Selecting from films with (11-20) faces by surface energy

Among 11 films with (11-20) faces, one with a surface energy of 0.452 J/m², within 0.070 J/m², is sought. Candidates are calculated one at a time with SevenNet-0 in SevenNet. From earlier calculations, the mean nearest-neighbour distance of every candidate is already known.

| candidate | crystal structure | film | mean nearest-neighbour distance (Å) |
|---|---|---|---|
| MgZnSeS(11-20) | P3m1 | 4.0 Å | 2.3684 |
| MnCoGe(11-20) | P6_3/mmc | 4.1 Å | 2.4197 |
| Ti2O(11-20) | CdI2 type | 7.4 Å | 2.0453 |
| In3Sb2As(11-20) | P-3m1 | 8.2 Å | 2.8552 |
| TiAl2CoNi2(11-20) | P3m1 | 8.2 Å | 2.4333 |
| BaSi2(11-20) | P6/mmm | 4.1 Å | 2.7425 |
| LiNbO3(11-20) | R3c | 7.8 Å | 1.8976 |
| Mg2Cd3Te5(11-20) | R3m | 9.2 Å | 2.7869 |
| BN(11-20) | wurtzite | 5.1 Å | 1.4753 |
| GaAlN2(11-20) | P3m1 | 6.3 Å | 1.8544 |
| AlGa3AsP3(11-20) | R3m | 3.9 Å | 2.3399 |

Earlier results for films with (11-20) faces show that those with a larger mean nearest-neighbour distance mostly have a lower surface energy, and this guides the choice.

BN(11-20) comes first. Its surface energy is 2.084 J/m². That lies above the target. Choosing a larger mean nearest-neighbour distance leads to TiAl2CoNi2(11-20), at 2.4333 Å, which gives 1.448 J/m². Since the value is too high, In3Sb2As(11-20) follows, with its larger mean nearest-neighbour distance of 2.8552 Å. The result is 0.243 J/m². Linear estimate from the last two results: a mean nearest-neighbour distance of about 2.7820 Å. The closest remaining candidate is Mg2Cd3Te5(11-20), at 2.7869 Å, giving 0.216 J/m². With Mg2Cd3Te5(11-20), the result moves away from the target despite its mean nearest-neighbour distance. The rule of thumb is only a guide, and the search continues. Since the value is too low, BaSi2(11-20) follows, with its smaller mean nearest-neighbour distance of 2.7425 Å. The result is 0.404 J/m². BaSi2(11-20) meets the target with 0.404 J/m², after five runs.